At which thickness of a film with (11-20) faces does the mean nearest-neighbour distance of HfNbN2 (P-6m2) reach 2.10 Å, within 0.01 Å? Calculations with PBE in Quantum ESPRESSO 7.5 answer this. The choice is limited to 4.6, 6.1, 7.6 and 9.1 Å, since runs are possible only there.

The search starts at 7.6 Å, which gives 2.13 Å. The value is too high. With one run the direction is unknown, so a second is made at 6.1 Å, giving 2.10 Å. The result is within the tolerance, and no further run is needed.